# A search for a given estimated Vickers hardness among crystals that contain carbon

The goal is an estimated Vickers hardness of 10 GPa, within 1 GPa. There are 10 crystals that contain carbon to choose from, and each is calculated with SevenNet-l3i5 in SevenNet 0.13.0 only when needed.

For each candidate, the volume per atom was obtained in earlier calculations. The values are collected here.

| candidate | volume per atom (Å³) |
|---|---|
| Si7GeC8 (R3m) | 10.72 |
| SiSnC2 (P6_3mc) | 13.23 |
| Si5SnC6 (P31m) | 11.24 |
| Si4Ge3SnC2 (Cm) | 17.64 |
| Si2Sn3C (I-4m2) | 23.36 |
| Si7SnC8 (P3m1) | 11.19 |
| Si3GeSn2C4 (R3m) | 14.65 |
| Si4SnC5 (I-4) | 11.47 |
| Si11C (P3m1) | 18.81 |
| SiC (zinc blende) | 10.50 |

For crystals that contain carbon, the volume per atom and the estimated Vickers hardness mostly move in opposite directions in earlier results, with a larger volume per atom going with a lower estimated Vickers hardness. The choice below follows this.

The first candidate is Si7GeC8, with an estimated Vickers hardness of 19 GPa. Too high. A larger volume per atom is needed, so Si4Ge3SnC2 (17.64 Å³) is next, giving 5 GPa. Taking a straight line through the last two points, the target falls at a volume per atom of about 15.17 Å³. Nearest among the rest is Si3GeSn2C4 at 14.65 Å³, giving 10 GPa. Si3GeSn2C4 meets the target of 10 GPa with 10 GPa, after three runs.